This section follows a search for the strain along [0001] under uniaxial stress that brings the mean nearest-neighbour distance of Li5AlAgSn (R3m) to 2.712 Å, with a tolerance of 0.003 Å, based on PET-OMAD-S runs in UPET. Runs are available at -2.4, -1.6, -0.8 and 0 % and at no other settings, which means the setting in question can only be one of these.

At 0 %, the first value obtained is 2.729 Å. It is known that stretching a crystal usually moves its atoms apart. With the current value too high, this pointed the search toward −0.8 %, and the run there gave 2.718 Å.

Drawing a straight line through the two most recent points puts the target at roughly −1.24 %, and the run at −1.6 %, the nearest available setting, yields 2.704 Å. The settings −1.6 % and −0.8 % sit next to each other and their results enclose 2.712 Å, but both fall outside the tolerance. Of the two, −0.8 % comes closest, at 2.718 Å. A straight line drawn between the results meets the target at roughly −1.14 %.